Finding the share of Al replaced by In at which Al5GaN6 (P31m) reaches a wanted formation energy

Using Quantum ESPRESSO with PBEsol, we search for the share of Al replaced by In at which the formation energy of Al5GaN6 (P31m) equals -0.6099 eV/atom, allowing 0.0600 eV/atom. Runs can be performed at 0, 20, 60, 80 and 100 %, but not at any intermediate setting.

Our first run is at 80 % and gives -0.3685 eV/atom. Too high so far. To see which way to move, we add a run at 100 %, giving -0.1249 eV/atom. A straight line through the last two runs reaches the target at about 60 %. The nearest available setting, 60 %, gives -0.5948 eV/atom. The target is met at 60 %, with -0.5948 eV/atom, after three runs.